Searching point defects in crystals that contain tin for a target defect formation energy

We search 10 point defects in crystals that contain tin for one with a defect formation energy of 3.3 eV to within 0.3 eV, running PBEsol calculations in VASP 6.6.1 one candidate at a time. For each candidate, the outward shift of the neighbours is known from earlier calculations and appears below.

```
candidate,crystal structure,defect,mean outward shift of neighbours (Å)
Pt2Sn3,P6_3/mmc,"Sn vacancy (10-fold site), cell of 29 atoms",-0.062
TiFe2Sn,Heusler,"Sn-on-Ti antisite, cell of 32 atoms",0.014
VFe2Sn,Heusler,"Sn-on-Fe antisite, cell of 32 atoms",0.140
Zr2SnC,P6_3/mmc,"Sn vacancy, cell of 31 atoms",-0.008
ZnSnN2,R3m,"Sn-on-Zn antisite, cell of 28 atoms",0.038
SnGeSiC,P3m1,"Sn vacancy (site 1 of 3), cell of 35 atoms",0.451
Si7SnC8,Cm,"Si vacancy (site 1 of 7), cell of 31 atoms",0.192
BaSnO3,cubic perovskite,"Sn vacancy, cell of 39 atoms",0.095
Pt10Si2SnPb,Pmmm,"Sn-on-Si antisite, cell of 28 atoms",0.129
Pt2SnSe3S3,–,"S vacancy (site 3 of 3), sheet, cell of 26 atoms",-0.003
```

Earlier results give us a hint for point defects in crystals that contain tin. Those whose outward shift of the neighbours is larger mostly have a defect formation energy that is higher, so we pick candidates with that in mind. We start with the Sn vacancy in Pt2Sn3, whose defect formation energy comes out as 0.7 eV. With the result below the target, the next choice is the Sn-on-Zn antisite in ZnSnN2, which has a larger outward shift of the neighbours of 0.038 Å. Its result is 0.7 eV. That is too low, so the next candidate should have a larger outward shift of the neighbours: the Sn-on-Fe antisite in VFe2Sn, with 0.140 Å. It gives 3.4 eV. This is close enough, so the search ends with this crystal after three runs.